Here the search is over 12 crystals of space group R3m for a minimum direct gap of 2.90 eV, allowing 0.10 eV. The calculations are done one at a time with HSE06@PBE in GPAW 26.7.0. Before these calculations, the structures had been relaxed with a different method, r2SCAN.

Each candidate's mean atomic mass is known beforehand and shown below.

\begin{tabular}{lr}
\hline
candidate & mean atomic mass (u) \\
\hline
Tl3AsS3 & 112.03 \\
LuGaO3 & 58.54 \\
Li2HN & 7.22 \\
CsGeCl3 & 62.38 \\
HfSiSn2O8 & 47.67 \\
RbGeI3 & 107.76 \\
LiCNO & 12.24 \\
KIO3 & 42.80 \\
SiGeSn2O8 & 38.84 \\
K2HN & 23.30 \\
Ga2AsP & 61.34 \\
TlGeI3 & 131.54 \\
\hline
\end{tabular}

For crystals of space group R3m, earlier results show that those with a higher mean atomic mass mostly have a smaller minimum direct gap. That helps decide which candidate to try next.

1. Starting with Li2HN, the calculated minimum direct gap is 3.97 eV.
2. The value is above the target. A crystal with a higher mean atomic mass is needed, so I took SiGeSn2O8 (mean atomic mass of 38.84 u), and it gives 4.40 eV.
3. With SiGeSn2O8 the value went the wrong way, contrary to the expected trend. The mean atomic mass clearly does not determine everything. Since the result is too high, I moved to a crystal with a higher mean atomic mass, namely CsGeCl3 (62.38 u), which gives 2.68 eV.
4. Fitting a straight line to the last two results suggests a mean atomic mass of about 59.37 u. Among the remaining candidates, LuGaO3 (58.54 u) is nearest, and it gives 2.87 eV.

This crystal matches the target within tolerance, which ends the search.